Which of 16 films that contain aluminium has an ionisation energy of 6.013 eV, within 0.050 eV? The ionisation energy is calculated with LDA in CP2K, one candidate at a time. Before these calculations, all structures had been relaxed with PBE. From earlier calculations, the band gap is known for each candidate. The values are:

| candidate | crystal structure | film | band gap (eV) |
|---|---|---|---|
| Al3SbAsP(11-20) | P3m1 | 4.1 Å | 1.873 |
| GaAlAs2(100) | C2 | 14.2 Å | 0.868 |
| Al3In3Sb2AsP3(10-10) | P31m | 18.9 Å | 0.354 |
| Al2Ga2AsP3(11-20) | R3m | 9.8 Å | 0.915 |
| Al4GaAs5(11-20) | R3m | 6.1 Å | 0.326 |
| Al2AsP(100) | P-4m2 | 6.0 Å | 0.304 |
| NaAlAsI(110) | Fmmm | 5.9 Å | 0.652 |
| AlBSbAs(11-20) | R3m | 7.8 Å | 0.304 |
| AlGa5As6(010) | Cm | 18.3 Å | 0.668 |
| GaAlN2(11-20) | P3m1 | 7.9 Å | 2.022 |
| AlInBi2(11-20) | R-3m | 4.3 Å | 0.178 |
| Al5AsP4(11-20) | R3m | 7.8 Å | 1.288 |
| YScAlN3(11-20) | P3m1 | 9.6 Å | 0.955 |
| Al2TeC(11-20) | – | 7 Å, Te at the surface | 0.748 |
| AlIn2Cu3O6(010) | C2/m | 4.8 Å | 0.216 |
| InAlSb2(11-20) | P3m1 | 9.1 Å | 1.011 |

The choice of the next candidate follows a trend from earlier results for films that contain aluminium: where the band gap is larger, the ionisation energy is mostly higher as well.

1. The first candidate is Al2AsP(100). Its ionisation energy comes out as 5.536 eV.
2. Below target, so the next candidate is Al2TeC(11-20), with a larger band gap of 0.748 eV. It gives 4.798 eV.
3. Al2TeC(11-20) moved the value away from the target. The band gap is therefore not the only factor, and the search continues. Since the value is below the target, the search moves to a larger band gap. Al3SbAsP(11-20), at 1.873 eV, yields 5.728 eV.
4. The value is too low. The candidate GaAlN2(11-20) has a larger band gap, 2.022 eV, and its result is 5.991 eV.

The target is met by GaAlN2(11-20), at 5.991 eV, after four runs.